We ask at which pressure the density of ZrNb3Al2C2 (P3m1) reaches 6.28 g/cm³, within 0.01 g/cm³, and answer this with MACE-MPA-0 calculations in MACE 0.3.16. No settings other than 0, 1.5, 3 and 6 GPa were considered in the runs.

Starting at 0 GPa, the result is 6.05 g/cm³.

The current value is too low, and the physics offers a clear guide here: pressure raises the density. Following this, the search turns to 3 GPa, where the value is 6.17 g/cm³.

A linear estimate from the last two results places the target near 5.8 GPa. We therefore run at 6 GPa, the closest available setting, and obtain 6.28 g/cm³.

With the result now inside the tolerance, the search ends. It required three runs in all.